Task: find the share of Si replaced by Sn at which the Young's modulus of Si (diamond) reaches 131 GPa, within 5 GPa. Each trial is a PBE calculation in CP2K 2026.2. For this exercise, the available settings are limited to 0, 12.5, 62.5, 75 and 100 %.

Starting at 62.5 %, the result is 78 GPa. The value is too low. One run alone does not tell the direction, so we try 100 % next and get 53 GPa. That moved away from the target. Turning to the other side, a run at 0 % gives 154 GPa. Drawing a straight line through the last two results gives an estimate of about 23 %. We run at 12.5 %, the nearest available setting, and get 133 GPa. With this, the result is within the tolerance and we stop after four runs.